We searched for the thickness of a film with (001) faces at which BaSe (rock salt) had a band gap of 2.178 eV, allowing a deviation of 0.010 eV. All runs used PBE+D3 in Quantum ESPRESSO. We did not relax the structures in this step. They had already been relaxed with r2SCAN. We restricted ourselves to 6.7, 10, 13.3 and 16.7 Å, because no calculations could be carried out at any other setting.

We began with a run at 16.7 Å, which gave 1.940 eV. We had started at one end of the range, and the result there was already too low. Because no setting lay further out on that side, the search could only continue in the other direction. The next run used 10 Å and returned 2.012 eV. The last step went the right way but not far enough. We moved further, to 6.7 Å, and got 2.175 eV. This met the target of 2.178 eV within the tolerance, so we stopped.